Candidates are calculated one after another until one has a band gap of 1.89 eV, within 0.10 eV. The pool holds 13 crystals of four elements. The method is PBEsol in Quantum ESPRESSO 7.5. The following table shows the formation energy for each candidate. The values come from earlier calculations.

```
candidate           formation energy (eV/atom)
GaCd2AgO4 (Aem2)                         -1.07
La2ScAlO6 (P4/mbm)                       -3.49
Li2YB2C (I4/mmm)                         -0.18
YScAl2N4 (Pm)                            -1.43
ZrHf2Pb3O9 (Amm2)                        -2.61
HfTiW2Mo2 (Imm2)                         -0.06
Hf2SnPbO6 (Amm2)                         -2.62
AlGa4AsP4 (Cm)                           -0.42
Ti2VCo2Ge (P-6m2)                         0.01
Al4GaBN6 (Cm)                            -1.16
Al4GaB3Sb8 (Cm)                           0.22
Sr2MgWO6 (Fm-3m)                         -2.84
Na2CdSnS4 (I-42m)                        -0.77
```

The choice of candidate follows a rule for crystals of four elements. In earlier results, a higher formation energy mostly came with a smaller band gap. Candidate one is HfTiW2Mo2. The calculated value is 0.00 eV. The value is too low. The search moves to a lower formation energy. For YScAl2N4, with -1.43 eV/atom, the result is 2.32 eV. If the last two results are joined by a straight line, the target corresponds to a formation energy of roughly -1.18 eV/atom. Among those not yet calculated, Al4GaBN6 (-1.16 eV/atom) is nearest, and the result is 3.83 eV. The result for Al4GaBN6 moved away from the target. This runs against the rule of thumb. So the formation energy is not all that counts. The search goes on. Next, because the value is too high, comes Li2YB2C, whose formation energy of -0.18 eV/atom is higher. Its result is 0.00 eV. The linear estimate from the last two results is a formation energy of roughly -0.66 eV/atom. Na2CdSnS4, with -0.77 eV/atom, is the closest of those left, and its result is 1.86 eV. This crystal is the one that was looked for.